Search over biaxial strain in the (0001) plane for the target volume per atom of NbMnFe4 (P-6m2)

We looked for the biaxial strain in the (0001) plane at which the volume per atom of NbMnFe4 (P-6m2) comes to 13.258 Å³, allowing a tolerance of 0.030 Å³. Each run used PBE in VASP. Bear in mind that we can only look at 0, +1, +2 and +3 %, since those are the settings for which runs can be done here.

Starting from 0 %, the first result is 12.706 Å³. The value so far is too low. Since stretching a crystal usually gives it more volume, the next setting to try is +2 %, which gives 13.084 Å³.

From the last two runs, a linear estimate places the target at about +2.9 %. At +3 %, the closest available setting, the result is 13.269 Å³. This is within the tolerance of the target, so the search stops here after three runs.

The runs described in this entry are summarised below, in the order in which they were run.

| strain (%) | volume per atom (Å³) |
|---|---|
| 0 | 12.706 |
| 2 | 13.084 |
| 3 | 13.269 |